Using PBEsol in the unnamed code, we look for the share of Bi replaced by Sb that gives Li3Bi (I4/mmm) a lattice parameter c of 6.476 Å, within 0.008 Å. We are restricted to the settings 0, 33.3, 66.7 and 100 %, since these are the only ones for which calculations can be run.

The search starts at 33.3 %, where the calculation gives 6.580 Å. The value is too high. Since one run alone does not show which way to go, we make a second at 0 %, which gives 6.630 Å. The last step went the wrong way, so the next run is made on the other side, at 66.7 %. It gives 6.528 Å. The last step went the right way but not far enough, so the next run is made further on, at 100 %. It gives 6.474 Å. This is close enough to the target, and no further run is needed. Between the runs, interpolation puts the point where the value is exactly 6.476 Å at about 98.8 %.